Selection of a crystal of prescribed formation energy from crystals of 5 elements

Objective: one of 12 crystals of 5 elements with a formation energy of −0.6737 eV/atom, to within 0.0900 eV/atom. Method: PBEsol in VASP 6.6.1, one candidate per run.

Earlier calculations give the volume per atom of each candidate:

| candidate | structure | volume per atom (Å³) |
|---|---|---|
| ZnAlInTe2S2 | C2 | 26.842 |
| Li3AlGa2S5O | Cm | 14.992 |
| ZnAu2SiSe2S2 | C2 | 21.635 |
| KLaHfFeO6 | F-43m | 11.822 |
| Al4In4SbAs3P4 | Cm | 24.845 |
| NaLaTaRuO6 | F-43m | 12.126 |
| Ba2SrAl3Ge3H3 | R3 | 20.043 |
| Ag2HgGeTe3Se | Aem2 | 29.848 |
| K4AgAuBiSb | Cm | 33.607 |
| Na3LiScNbN4 | Pm | 15.363 |
| Sc4GaInBi2N8 | Cmmm | 12.540 |
| HfTiTaNbB8 | Pmmm | 9.076 |

Candidates are ordered using a trend found earlier for crystals of 5 elements, in which a larger volume per atom mostly goes with a higher formation energy. For ZnAlInTe2S2, the first candidate, the calculated formation energy is −0.5647 eV/atom. The next candidate, Al4In4SbAs3P4, has a smaller volume per atom of 24.845 Å³, chosen because the last result was too high. Its result is −0.2786 eV/atom. The result for Al4In4SbAs3P4 moved away from the target, contrary to the rule of thumb, indicating that volume per atom is not the only factor. Since the result is too high, the next candidate has a smaller volume per atom. Ba2SrAl3Ge3H3, with 20.043 Å³, gives −0.5636 eV/atom. From a linear fit to the last two results, the target corresponds to a volume per atom near 18.188 Å³. Na3LiScNbN4, at 15.363 Å³, is calculated next: −0.7343 eV/atom. This is the crystal that was sought, and the search ends.